**A crystal with a target ionisation energy among films with (010) faces**

The target is an ionisation energy of 8.31 eV, within 0.08 eV, among 12 films with (010) faces. Each candidate's ionisation energy is calculated in turn with HSE06@PBE in GPAW. These values rest on structures relaxed with r2SCAN. Previous calculations provide the band gap for all candidates, as follows:

| candidate | crystal structure | film | band gap (eV) |
|---|---|---|---|
| AlAgO2(010) | Pna2_1 | 10.3 Å | 2.2 |
| GaAlAs2(010) | Cm | 10.0 Å | 2.0 |
| BeCd4Te3Se2(010) | Cm | 6.5 Å | 2.3 |
| AlGa3As2P2(010) | Cm | 7.9 Å | 1.8 |
| AlGaInP3(010) | Cm | 5.9 Å | 1.3 |
| Ga2InAs3(010) | Cmc2_1 | 10.6 Å | 1.4 |
| HfO2(010) | Pca2_1 | 5.0 Å | 5.3 |
| AlGa2InP4(010) | Cm | 3.9 Å | 2.8 |
| Ge2TeSe(010) | Cm | 10.1 Å | 1.2 |
| Si4GeSn(010) | Imm2 | 18.0 Å, H-capped | 0.9 |
| Cd4TeSeS2(010) | Cm | 6.4 Å | 2.5 |
| MgCd2Te2Se(010) | Cm | 11.2 Å | 2.4 |

Earlier results for films with (010) faces point to a rule that holds for most of them: a larger band gap goes with a higher ionisation energy. The candidates were picked on that basis. The search begins with Ga2InAs3(010), whose ionisation energy is 5.22 eV. Below the target. HfO2(010) has a larger band gap, 5.3 eV, and gives 8.36 eV. This crystal is the one being sought, so the search ends after two runs.